The aim is to find the biaxial strain in the (001) plane at which the density of SnSe (rock salt) reaches 6.331 g/cm³, to within 0.010 g/cm³. This is answered with PBEsol calculations in VASP 6.6.1. Only the settings -0.8, 0, +0.8 and +1.6 % are available for these runs.

A first calculation at 0 % returns 6.242 g/cm³. It is known that stretching a crystal usually lowers its density. With the present value too low, the search therefore moves to -0.8 %, which returns 6.335 g/cm³.

With this the target of 6.331 g/cm³ is met to within tolerance, and no further runs are needed. An interpolation between runs places the exact value of 6.331 g/cm³ at around -0.766 %.